**The ionisation energy of films with (10-10) faces and the search for a target value**

We search 15 films with (10-10) faces for an ionisation energy of 5.906 eV, within 0.100 eV, and calculate the ionisation energy for one candidate at a time with PBEsol in GPAW. The crystal structures come from an earlier relaxation with PBE.

The following table shows the band gap of the candidates, which earlier calculations provide.

```
candidate       crystal structure                     film  band gap (eV)
SiO2(10-10)                P3_121                   15.9 Å           2.51
Ga3AlN4(10-10)                  –  11 Å, Al at the surface           1.65
MgTe(10-10)              wurtzite                   12.0 Å           2.32
CuCl(10-10)              wurtzite                   16.6 Å           0.57
CsInI2(10-10)               P-3m1                    9.0 Å           2.54
SiGe(10-10)              wurtzite          6.8 Å, H-capped           1.10
CdSe(10-10)              wurtzite                   15.2 Å           0.93
ZnSe(10-10)              wurtzite                    3.5 Å           2.42
InP(10-10)               wurtzite                   10.9 Å           1.00
Li4Cl3F(10-10)                  –   14 Å, F at the surface           5.70
ScGa3N4(10-10)                  –  11 Å, Sc at the surface           1.39
CdTe(10-10)              wurtzite                    8.1 Å           1.41
Cd3Te2S(10-10)                  –   12 Å, S at the surface           0.95
Zn4TeS3(10-10)                  –  13 Å, Te at the surface           0.73
LiMgP(10-10)                P-62m                   11.3 Å           0.55
```

For films with (10-10) faces, earlier results link a larger band gap to a higher ionisation energy in most cases, and this guides the choice.

1. The first candidate is Zn4TeS3(10-10), and its ionisation energy is 4.486 eV.
2. With the result below the target, we turn to a larger band gap. The candidate SiO2(10-10) has a band gap of 2.51 eV and gives 7.487 eV.
3. From a linear estimate based on the last two results, we expect the target near a band gap of 1.57 eV. The nearest remaining candidate is Ga3AlN4(10-10), at 1.65 eV, which yields 5.518 eV.
4. Because the result is too low, we move to a larger band gap and choose MgTe(10-10) (2.32 eV). Its result is 5.949 eV.

That is close enough to 5.906 eV, and the search ends with this crystal.